The aim of this numerical experiment is to find, among 10 crystals that contain zirconium, one whose formation energy is -2.381 eV/atom within 0.090 eV/atom. The formation energy is calculated with PBE in GPAW, one candidate at a time. The following table lists the volume per atom of each candidate, as known from earlier calculations.

| candidate | volume per atom (Å³) |
|---|---|
| ZrAl (WC type) | 20.02 |
| ZrHfN (Cmmm) | 15.86 |
| ZrWO4 (P2/c) | 13.55 |
| ZrHfO4 (P2_1/m) | 11.39 |
| ZrSi5Ge4C2 (Cm) | 18.63 |
| ZrGe (Pnma) | 18.94 |
| ZrAs (NiAs type) | 20.95 |
| ZrCrS2 (Pmm2) | 15.99 |
| CaZrGa2Pb2 (Amm2) | 25.43 |
| Sr2ZrPbO6 (C2/m) | 14.63 |

Earlier results for crystals that contain zirconium show that those with a larger volume per atom mostly also have a higher formation energy, and this guides the choice of the next candidate.

We begin with CaZrGa2Pb2, and the calculation gives -0.243 eV/atom. The result is above the target, so we continue with ZrGe, a candidate with a smaller volume per atom (18.94 Å³), and obtain -0.822 eV/atom. Because the last result is too high, we move to ZrWO4, whose volume per atom of 13.55 Å³ is smaller. The calculation yields -2.419 eV/atom. Since the value falls inside the tolerance, the search ends here with this crystal as the one sought.